The mean nearest-neighbour distance of CsPbBr3 (cubic perovskite) should come to 3.081 Å, within 0.007 Å. I search over the share of Br replaced by Cl, with PBEsol in GPAW. I have no settings other than 0, 16.7, 50, 83.3 and 100 % to work with.

I begin with 0 % and get 3.177 Å.

Since the first run sat at an extreme setting and gave too high a value, only one direction is left to search. The next run used 50 %. It gave 3.084 Å. This is close enough to 3.081 Å. The search ends after two runs.